## Finding the biaxial strain in the (001) plane at which WMoSi4 (P2) reaches a target in-plane stress

Calculations with PBEsol in Quantum ESPRESSO were used to determine the biaxial strain in the (001) plane at which WMoSi4 (P2) attains an in-plane stress of 11.490 GPa, within 1.000 GPa. Only the settings -3, -1.5, +1.5 and +3 % are accessible in the present set of runs.

At -1.5 %, the initial calculation yields -7.269 GPa.

At this stage the result was too low. It is known that more stretching needs more tensile stress, so +1.5 % was chosen next, giving 6.109 GPa.

Linear estimation from the last two results places the target near +2.7 %, so we ran +3 %, which yields 11.279 GPa.

This lies within the tolerance, and the search for 11.490 GPa ended after three runs.